**Screening crystals of space group R3 that contain sulfur by effective hole mass**

The target is an effective hole mass of 0.741 mₑ, with a tolerance of 0.040 mₑ. There are 12 crystals of space group R3 that contain sulfur to choose from. Each effective hole mass comes from a PBEsol calculation in GPAW 26.7.0. The table below lists the minimum direct gap of each candidate. These values come from earlier calculations.

```
candidate     minimum direct gap (eV)
MgTiIn2S6                        1.07
Mg6TeSeS4                        2.57
Cu6Hg3As4S12                     0.38
MgZn5S6                          2.27
AlGa2InS6                        1.12
CaTiSb2S6                        0.74
Cd6TeSeS4                        0.69
Li2WSnS6                         0.56
MgTiSb2S6                        0.81
Ag6AsPS6                         1.48
TiCdSb2S6                        0.89
Al2S3                            1.97
```

Candidates are chosen with one trend in mind. In earlier results for crystals of space group R3 that contain sulfur, those with a larger minimum direct gap mostly show a larger effective hole mass.

The first crystal tried is Cd6TeSeS4, with an effective hole mass of 0.247 mₑ. This is too low. So a crystal with a larger minimum direct gap is next: Ag6AsPS6, with 1.48 eV. It gives 0.510 mₑ. From a straight line through the last two results, the minimum direct gap should be about 2.17 eV. MgZn5S6, with 2.27 eV, is the nearest one left. It gives 0.470 mₑ. The result for MgZn5S6 moved away from the target, against the rule of thumb. So the minimum direct gap is not all that counts. The search goes on. Since the result is below the target, the next candidate has a larger minimum direct gap. The choice is Mg6TeSeS4 (2.57 eV), which gives 0.733 mₑ. The search is complete after four runs. This crystal meets the target.